The aim is to find the biaxial strain in the (001) plane at which Zr2TaNbN4 (Pmm2) has a density of 9.123 g/cm³ (within 0.020 g/cm³), using PET-MAD-S 1.6 calculations carried out with UPET. Only the settings -1, 0, +1 and +2 % were accessible in the calculations.

Starting at +1 %, the calculation yields 9.270 g/cm³.
It is known that stretching a crystal usually lowers its density. With the current value too high, +2 % is chosen next and yields 9.129 g/cm³.
Since this is within the tolerance, no further runs are needed, and the search is complete after two runs.